Question: at which biaxial strain in the (001) plane does the minimum direct gap of Cs2CdPbCl6 (P4/mmm) reach 2.280 eV, within 0.005 eV? We answer this with PBEsol calculations in VASP 6.6.1. Runs are only possible at -0.5, 0, +0.5 and +1 %.

The first run, at 0 %, gives 2.317 eV. The value is above the target. To find the direction, a second run is made at +1 %. The result is 2.384 eV. A straight line through the last two runs reaches the target at about -0.55 %. The nearest available setting is -0.5 %, which gives 2.280 eV. This value is close enough to the target of 2.280 eV. The search took three runs.